The task is to find the pressure at which PtReSe4 (P3m1) has a lattice parameter c of 11.159 Å, to within 0.030 Å. The calculations use rev-vdW-DF2 in VASP 6.6.1. Only 0, 1.5, 3 and 4.5 GPa can be chosen as settings for a run.

We start at 0 GPa and obtain 11.409 Å. At this point the value is too high. Recall that pressure usually shortens the lattice parameters. Following this, we move to 1.5 GPa, which gives 11.141 Å. This is close enough to 11.159 Å, so the search is complete after two runs. By interpolation, the setting for exactly 11.159 Å is about 1.40 GPa.